At which pressure does the band gap of SiO2 (rutile) reach 5.568 eV, within 0.030 eV? Calculations with PBE in VASP answer this. Calculations are available only at 0, 3, 6, 9 and 12 GPa.

The first run, at 0 GPa, gives 5.013 eV. Since the first run, at an extreme setting, came out too low, only the settings on one side remain. Setting 3 GPa follows and gives 5.176 eV. The last two runs, joined by a straight line, reach the target at about 10.2 GPa. The run at 9 GPa, the nearest setting, yields 5.489 eV. The change went the right way but not far enough. At 12 GPa, further on, the result is 5.639 eV. No setting meets the tolerance. The target 5.568 eV lies between the results for 9 GPa and 12 GPa, but neither is close enough. The nearest is 12 GPa, with 5.639 eV. Linear interpolation reaches the target at about 10.6 GPa.